Which of 12 crystals of space group I4/mmm has a maximum zone-centre phonon frequency without LO shift of 259.97 cm⁻¹, within 20.00 cm⁻¹? The maximum zone-centre phonon frequency without LO shift was calculated with PET-OMat-S in UPET 0.3.1, one candidate at a time.

The table lists the volume per atom of the candidates, as obtained in earlier calculations.

| candidate | volume per atom (Å³) |
|---|---|
| Nb2VCN2 | 10.646 |
| Hf2VRu2N5 | 10.539 |
| Cu2Ir | 12.856 |
| Pd3Pt5 | 15.431 |
| MoGe2 | 15.382 |
| PrNi2Sb2 | 20.519 |
| Al2Co | 12.945 |
| Zr2W3N5 | 11.066 |
| CaIr2As2 | 19.464 |
| Mg2CdSn2S5 | 21.701 |
| Hf2TiVN4 | 10.674 |
| ZrV4N5 | 9.637 |

Within crystals of space group I4/mmm, the volume per atom and the maximum zone-centre phonon frequency without LO shift have mostly moved in opposite directions in earlier results: a larger volume per atom, a lower maximum zone-centre phonon frequency without LO shift. That helps decide where to look.

First in line is ZrV4N5. Its maximum zone-centre phonon frequency without LO shift is 660.95 cm⁻¹. The result lies above the target. We therefore moved to a larger volume per atom and tried CaIr2As2 (19.464 Å³), which gives 250.75 cm⁻¹. This crystal is the one we were looking for, so the search stops here.